This section reports on a search for the biaxial strain in the (0001) plane at which GaAlN2 (P3m1) attains a density of 4.68 g/cm³, with a tolerance of 0.01 g/cm³. All runs use PBEsol in ABINIT. The runs are restricted to -1, -0.5, 0, +0.5 and +1 %, and no other settings are available.

The initial run was made at −1 % and produced 4.81 g/cm³. It is established that stretching a crystal usually lowers its density. Given that the value so far is too high, the next setting to examine is −0.5 %, and its result is 4.77 g/cm³. A straight line through the last two runs reaches the target at about +0.62 %. The nearest available setting is +0.5 %, which gave 4.70 g/cm³. On a straight-line estimate through the last two results, the target lies at about +0.79 %. The next run was therefore made at +1 %, the nearest possible setting, and gave 4.67 g/cm³. This value agrees with the target of 4.68 g/cm³ within the tolerance, and the search ends here.